Finding the biaxial strain in the (110) plane that gives SiC (zinc blende) a set in-plane stress

The task: find the biaxial strain in the (110) plane that gives SiC (zinc blende) an in-plane stress of 16.401 GPa, within 2.000 GPa. We calculate with PBE+D4 in CP2K. The runs exist for -3, -1.5, +1.5 and +3 %, and for no other settings.

We start at +1.5 %. The result is 8.080 GPa.

Physics points the way here: more stretching needs more tensile stress. With the value too low, we pick +3 %. The result is 15.307 GPa.

This lies within the tolerance of the target, so the search ends.